To establish the strain along [100] under uniaxial stress that gives AlInSbP (P-4m2) a volume per atom of 26.80 Å³ (tolerance 0.02 Å³), a series of PBEsol calculations was performed with Quantum ESPRESSO. Runs are available at -3, -2, -1 and 0 % and at no other settings.

The first calculation, at 0 %, gave 26.91 Å³. It is known that stretching a crystal usually gives it more volume. With the current value too high, the search moved to -1 %, where the result was 26.80 Å³. With this value inside the tolerance, the search was concluded.